## The biaxial strain in the (11-20) plane at which NaMo3Se3 (P6_3/m) reaches a target volume per atom

The volume per atom of NaMo3Se3 (P6_3/m) is calculated at several values of biaxial strain in the (11-20) plane with SevenNet-0 in SevenNet, until it reaches 21.416 Å³ to within 0.020 Å³. The settings open to calculation are limited to -1.5, -1, -0.5 and 0 %.

The initial calculation, at 0 %, returns 21.740 Å³. At this stage the result is too high. It is known that stretching a crystal usually gives it more volume, so the search moved to −1 %, which gave 21.516 Å³. A straight line through the last two runs reaches the target at about −1.45 %. The nearest available setting is −1.5 %, which gives 21.404 Å³. This lies within the tolerance, so the search ends here.

For reference, the runs are summarised here in the sequence in which they were made.

| strain (%) | volume per atom (Å³) |
|---|---|
| 0 | 21.740 |
| −1 | 21.516 |
| −1.5 | 21.404 |